The question is at which biaxial strain in the (0001) plane the volume per atom of Hf2CN (R-3m) reaches 12.185 Å³, to within 0.020 Å³. We answer it by calculation with MACE-MPA-0 in MACE 0.3.16. We should keep in mind that runs can only be made at the following settings: -1, -0.5, 0, +0.5 and +1 %.

At 0 %, the starting point, the result is 12.093 Å³. The value so far is too low. Since stretching a crystal usually gives it more volume, the next setting should lie on the side this indicates, and so we take +1 %, which gives 12.254 Å³. A straight line through the last two runs reaches the target at about +0.57 %. The nearest available setting is +0.5 %, and it gives 12.173 Å³. With this the target of 12.185 Å³ is reached within the tolerance, and the search ends after three runs.